## Selecting from crystals of space group I-4 on the basis of band gap

This study searches 13 crystals of space group I-4 for a band gap of 1.3 eV within 0.1 eV. Each candidate is evaluated in turn with PBEsol as implemented in GPAW 26.7.0. The calculations employ structures relaxed in advance with r2SCAN.

Each candidate is listed below together with its mean atomic mass, which is known beforehand.

```
candidate    mean atomic mass (u)
ZnCu2SiS4                   43.60
ScAlCuAgS4                  46.45
InPS4                       45.67
CuAg2PSe4                   78.27
Al2CuAuS4                   55.34
BeCdSnPbAs4                 93.38
Be2GeSnBi4                 130.66
VBeAg2Se4                   73.95
Be2SiSnP4                   36.09
HfSnS4                      70.91
NaLaW2O8                    54.80
CuAgHgSnSe4                100.83
ZnGa2S4                     47.58
```

For crystals of space group I-4, earlier data suggest that the band gap is mostly smaller where the mean atomic mass is higher, which is used to direct the search. The first candidate, ScAlCuAgS4, gives a band gap of 1.5 eV. As this exceeds the target, a crystal with a higher mean atomic mass is chosen next: ZnGa2S4, with 47.58 u, which gives 2.3 eV. Contrary to expectation, ZnGa2S4 takes the result further from the target. The mean atomic mass is thus not all that matters, and the search proceeds. With the value too high, a higher mean atomic mass is sought, and HfSnS4 (70.91 u) is selected. It returns 1.4 eV. The result agrees with 1.3 eV within the tolerance, so this crystal is the one sought.